## A crystal with the wanted defect formation energy among point defects in crystals that contain arsenic

We looked for a crystal with a defect formation energy of 2.59 eV, give or take 0.10 eV, among 14 point defects in crystals that contain arsenic. Candidates were calculated one by one with PET-OMAD-S+D3(BJ) in UPET 0.3.1.

The maximum shift of a host atom of every candidate is already known from earlier calculations:

```
candidate     crystal structure                                                defect  max. shift of a host atom (Å)
Ca3Ag3AsP2                P-62m                          Ag vacancy, cell of 26 atoms                           0.14
AlAs                       Pa-3                          Al vacancy, cell of 31 atoms                           0.37
Al4SbAs2P                    Pm  Al vacancy (next to 3 As and 1 Sb), cell of 31 atoms                           0.83
AlIn5As6                     Cm     As-on-In antisite (site 1 of 5), cell of 36 atoms                           0.10
Al6As3PN2                  P31m                   Al-on-As antisite, cell of 36 atoms                           0.48
PtSbAs                    P2_13                   Sb-on-As antisite, cell of 48 atoms                           0.12
Ga2SbAs                   P-4m2                          Ga vacancy, cell of 31 atoms                           0.54
Sb2As2Te3Se3                R3m            Te vacancy (site 2 of 3), cell of 29 atoms                           0.23
Ga2AsP                      R3m   Ga vacancy (next to 1 As and 3 P), cell of 27 atoms                           0.59
AlGa2AsP2                    Cm                     Al interstitial, cell of 37 atoms                           0.16
AlGa2As3                 Cmc2_1            Ga vacancy (site 1 of 2), cell of 23 atoms                           0.36
In2AsP                       Pm            As vacancy (site 2 of 3), cell of 23 atoms                           0.67
Ga3AlAs4                   P3m1     Al-on-Ga antisite (site 1 of 3), cell of 32 atoms                           0.00
GaB3SbAs3                  Pmm2             B vacancy (site 2 of 3), cell of 31 atoms                           0.17
```

The choice is guided by earlier results for point defects in crystals that contain arsenic, where the defect formation energy is mostly higher when the maximum shift of a host atom is larger.

First up is the Al-on-Ga antisite in Ga3AlAs4. Its defect formation energy comes out at -0.17 eV. Since that is too low, we pick the Ga vacancy in Ga2SbAs, whose maximum shift of a host atom is larger at 0.54 Å. Its result is 1.97 eV. The last two results, joined by a straight line, point to a maximum shift of a host atom near 0.70 Å. Of the remaining crystals, the As vacancy in In2AsP fits best (0.67 Å). Its result is 2.21 eV. Too low. We move to a larger maximum shift of a host atom and try the Al vacancy in Al4SbAs2P (0.83 Å), which gives 2.66 eV. So this is the crystal we were looking for.